**Finding the pressure that gives Be4TeO7 (F-43m) a target minimum direct gap**

The target here is a minimum direct gap of 1.40 eV for Be4TeO7 (F-43m), accepted within 0.02 eV. Runs at different values of the pressure are calculated with LDA in GPAW 26.7.0 until one meets it. Before these calculations, the structures had been relaxed with a different method, PBEsol. The set of settings for which runs can be carried out is fixed to 0, 3, 6 and 12 GPa.

A first run is made at 0 GPa. It gives 1.00 eV. Because the first run was made at an extreme setting and came out too low, every remaining choice lies on one side of it. The workflow therefore moves to 3 GPa, and this run returns 1.10 eV. From the last two runs, a linear estimate puts the target at about 12.0 GPa. The run is made at 12 GPa, the nearest available setting, and gives 1.39 eV. This value matches 1.40 eV within the tolerance, which ends the search.